### Identifying a crystal with the required mean nearest-neighbour distance from among crystals of three elements

This memo sets out a search among 12 crystals of three elements for a mean nearest-neighbour distance of 1.9651 Å within 0.0300 Å, calculating one candidate at a time with PBEsol in VASP.

The following table gives the known mean atomic mass for every candidate.

| candidate | structure | mean atomic mass (u) |
|---|---|---|
| GaIn2P3 | P-3m1 | 65 |
| Li2IBr | P4/mmm | 55 |
| Ta4Al3C6 | P6_3/mmc | 67 |
| HfNb3O8 | Cm | 49 |
| ZrNb5N6 | R32 | 53 |
| Na2Zn3Te4 | P-43m | 84 |
| PrCdAg2 | Heusler | 117 |
| Li2Ag4O3 | P-3m1 | 55 |
| Li4BrCl3 | Pm-3m | 27 |
| NbAlF8 | Amm2 | 27 |
| HfZn5Ni | P4/mmm | 81 |
| TaAlCu | Imma | 90 |

Past results for crystals of three elements suggest that a higher mean atomic mass mostly means a larger mean nearest-neighbour distance, and this is used to guide the search. First candidate: Li2Ag4O3, giving a mean nearest-neighbour distance of 2.1593 Å. Being too high, this points towards a lower mean atomic mass. The candidate HfNb3O8, with a mean atomic mass of 49 u, gives 1.9639 Å. This is the crystal sought, and the search ends after two runs.